For YS (rock salt), the share of S replaced by Se is sought at which the Poisson's ratio equals 0.320 to within 0.001. Each run uses PBEsol in Quantum ESPRESSO 7.5. The available settings are limited to 0, 25, 50, 75 and 100 %.

The search begins at 25 %, with a result of 0.309. This falls short of the target. A second run at 50 % is needed to find the direction, and it gives 0.314. A linear estimate from the last two runs places the target near 80 %. The closest setting that can be run is 75 %, and it gives 0.320. This run is within the tolerance, and the search concludes after three runs.

The following table collects every run described above, ordered as they were carried out.

\begin{tabular}{lr}
\hline
share replaced (\%) & Poisson's ratio \\
\hline
25 & 0.309 \\
50 & 0.314 \\
75 & 0.320 \\
\hline
\end{tabular}